Goal: a lattice parameter a of 8.14 Å (tolerance 0.07 Å) among 9 crystals with the Heusler structure. Method: optB86b-vdW in VASP, one candidate per run.

I list the candidates with their mean atomic mass, which was available before the search.

| candidate | mean atomic mass (u) |
|---|---|
| Ca2AuSb | 99.72 |
| VNi2Si | 49.10 |
| Cr2TlCo | 91.83 |
| MnNi2Si | 50.10 |
| MnGaPd2 | 84.38 |
| Ba2AuSb | 148.35 |
| NbAlFe2 | 57.89 |
| Cr2GaCo | 58.16 |
| TaAlFe2 | 79.91 |

Earlier results for crystals with the Heusler structure link the two properties: a higher mean atomic mass mostly means a larger lattice parameter a. I pick the candidate accordingly.

Starting candidate: MnGaPd2, result 6.14 Å. Since the value falls short of the target, I took Ba2AuSb, whose mean atomic mass is higher at 148.35 u. The result was 8.17 Å. With this result inside the tolerance, I have found the crystal, after two runs.